We searched for the strain along [0001] under uniaxial stress that brought the uniaxial stress of Si3Ge3N8 (R3) to -12.98 GPa, within 1.00 GPa, using PBEsol calculations performed with VASP 6.6.1. The grid of settings comprised -3, -1.5, +1.5 and +3 % only.

The search began at -1.5 %, where the value was -6.40 GPa. The value obtained so far was too high. Since more stretching needs more tensile stress, the next run used -3 %, which gave -13.18 GPa.

With this result inside the tolerance, the search ended. Between the runs, interpolation gave about -2.96 % as the setting for exactly -12.98 GPa.